**Setting the band gap of CdTe (zinc blende) through the shear strain between [001] and [110]**

At what shear strain between [001] and [110] does CdTe (zinc blende) reach a band gap of 0.83 eV, to within 0.01 eV? I run MS0 calculations in VASP 6.6.1 to answer that. Keep in mind that the setup allows 0, +1.5, +3 and +4.5 % and nothing else.

I start at 0 % and get 0.95 eV. The first run was made at an extreme of the available settings, and the value obtained was too high. Only the settings on one side therefore remain, and +3 % is taken next. It gives 0.87 eV. A straight line through the last two runs reaches the target at about +4.5 %. The nearest setting available is +4.5 %, and it gives 0.83 eV. This lies within the tolerance, so I stop the search.